## Adjustment of share of S replaced by Se to set the density of BaS2 (C2/c)

At which share of S replaced by Se does the density of BaS2 (C2/c) come to 4.854 g/cm³, within 0.060 g/cm³? Runs with PET-MAD-S 1.6 in UPET 0.3.1 were made to find out. The set of settings was fixed in advance at 0, 25, 50, 75 and 100 %, so runs could be made at these values only.

At 25 %, the first run gave 4.045 g/cm³. The result fell short of the target, but a single run gave no direction. A second run at 50 % gave 4.327 g/cm³.

The last two runs, joined by a straight line, met the target near 97 %. The next run used 100 %, as near as was available, and gave 4.854 g/cm³. That met the target of 4.854 g/cm³ within the tolerance, so the search stopped.